Which of 10 crystals of space group P2_1/m has a mean nearest-neighbour distance of 1.741 Å within 0.050 Å? Mean nearest-neighbour distance is calculated one candidate at a time with PBE in the unnamed code.

Known mean atomic mass of each candidate:

| candidate | mean atomic mass (u) |
|---|---|
| AlAu | 111.98 |
| Ti2NiIrSi2 | 67.14 |
| SiGeSnN4 | 39.35 |
| K6InAs3 | 57.42 |
| MgZn2O3 | 33.84 |
| PbSeO3 | 66.83 |
| Si2GeN4 | 26.40 |
| Y2Si2O7 | 31.45 |
| NiPdSi2 | 55.32 |
| Ba2IBrF2 | 86.58 |

Earlier results for crystals of space group P2_1/m show that a higher mean atomic mass mostly goes with a larger mean nearest-neighbour distance. This guides the choice of candidates.

The first candidate, AlAu, gives 2.626 Å.

The value is above the target, so the next candidate has a lower mean atomic mass. This is PbSeO3 (66.83 u), which gives 1.880 Å.

Linear estimate for mean atomic mass: about 58.42 u. Next K6InAs3, the nearest remaining at 57.42 u: 3.087 Å.

For K6InAs3 the value went the wrong way, so mean atomic mass is not the only factor. Continuing. We are above the target. So we look for a lower mean atomic mass. Si2GeN4, at 26.40 u, gives 1.758 Å.

Match found after four runs: this crystal meets 1.741 Å within tolerance.